## Matching a work function specification within films with (100) faces that contain germanium

Target: a work function of 4.73 eV, within 0.03 eV, among 11 films with (100) faces that contain germanium. Each candidate is calculated in turn with LDA in the unnamed code. The table below lists the mean nearest-neighbour distance of each candidate, taken from earlier calculations.

```json
[
  {"candidate": "Ni2SiGe(100)", "crystal structure": "P2_1", "film": "18.2 Å", "mean nearest-neighbour distance (Å)": 2.3196},
  {"candidate": "Ni4PdSi2Ge(100)", "crystal structure": "–", "film": "9 Å, Pd at the surface", "mean nearest-neighbour distance (Å)": 2.2773},
  {"candidate": "Ni4PtSi2Ge(100)", "crystal structure": "–", "film": "9 Å, Pt at the surface", "mean nearest-neighbour distance (Å)": 2.2837},
  {"candidate": "NiGe(100)", "crystal structure": "Pnma", "film": "5.3 Å", "mean nearest-neighbour distance (Å)": 2.3013},
  {"candidate": "Si2Ge3C(100)", "crystal structure": "Imm2", "film": "5.5 Å", "mean nearest-neighbour distance (Å)": 2.0443},
  {"candidate": "NiPtSiGe(100)", "crystal structure": "P2_1", "film": "10.8 Å", "mean nearest-neighbour distance (Å)": 2.3222},
  {"candidate": "CoGe(100)", "crystal structure": "C2/m", "film": "16.9 Å", "mean nearest-neighbour distance (Å)": 2.3262},
  {"candidate": "Ni3SiGe2(100)", "crystal structure": "–", "film": "8 Å, Si at the surface", "mean nearest-neighbour distance (Å)": 2.2809},
  {"candidate": "TiGe2(100)", "crystal structure": "Fddd", "film": "6.2 Å", "mean nearest-neighbour distance (Å)": 2.5181},
  {"candidate": "Ni4Si2GeSn(100)", "crystal structure": "–", "film": "9 Å, Sn at the surface", "mean nearest-neighbour distance (Å)": 2.3109},
  {"candidate": "AlNi3Ge2(100)", "crystal structure": "–", "film": "8 Å, Al at the surface", "mean nearest-neighbour distance (Å)": 2.3106}
]
```

Earlier results for films with (100) faces that contain germanium show that those with a larger mean nearest-neighbour distance mostly have a smaller work function. This guides the choice of candidates.

Run 1: AlNi3Ge2(100), with 4.40 eV.

Next, Ni4PdSi2Ge(100), picked for its smaller mean nearest-neighbour distance of 2.2773 Å because the last value was too low. It returns 5.10 eV.

The next choice follows a straight line through the last two results, which reaches the target at a mean nearest-neighbour distance near 2.2949 Å. Nearest remaining is NiGe(100) (2.3013 Å), with 4.73 eV.

This is the crystal the search was looking for, so it ends here.